Which of 17 crystals of four elements has a degree of spin polarisation near the Fermi level of 39.38 %, within 3.00 %? We calculate the degree of spin polarisation near the Fermi level with PBEsol in the unnamed code, one candidate at a time. The table below lists the mean nearest-neighbour distance for each candidate, taken from earlier calculations.

```
candidate,structure,mean nearest-neighbour distance (Å)
V2Pd3PtGe2,Pm,2.5941
ZrRu2PbO6,P4/mmm,2.0854
Ru2SnPbO6,P4/mmm,2.1186
EuZn2AlPt,Imm2,2.6368
Gd2MnCoPb2,P-4m2,2.8194
Ca2ZrVO6,P4/mmm,2.0725
Ba2FeHgS4,P4/mmm,2.5146
VPb2AsO6,P4/mmm,2.1004
La2TiCoO6,Fm-3m,2.0808
VPb2BiO6,P4/mmm,2.1161
Ca2TiCrO6,P4/mmm,2.0360
Ca2HfVO6,P4/mmm,2.0711
Ca2VSnO6,P4/mmm,2.0631
EuAlGa2Pt,Imm2,2.6140
VPb2SbO6,P4/mmm,2.1261
CdCu2SnO4,P-3m1,1.8941
Lu2TiCoO6,Fm-3m,2.0214
```

Earlier results tell us something useful here: among crystals of four elements, the degree of spin polarisation near the Fermi level is mostly lower when the mean nearest-neighbour distance is larger. The choice of candidates follows this trend.

First we calculate La2TiCoO6 and obtain 99.99 %. The result is above the target. We therefore pick a crystal with a larger mean nearest-neighbour distance, EuZn2AlPt (2.6368 Å), and get 33.08 %. Fitting a straight line through the last two results, the target lies near a mean nearest-neighbour distance of 2.5844 Å. So we try V2Pd3PtGe2, with a mean nearest-neighbour distance of 2.5941 Å, and obtain 52.74 %. We need a lower result, which points to a larger mean nearest-neighbour distance. EuAlGa2Pt, with 2.6140 Å, gives 41.09 %. This is within the tolerance, so this crystal is the one we were looking for.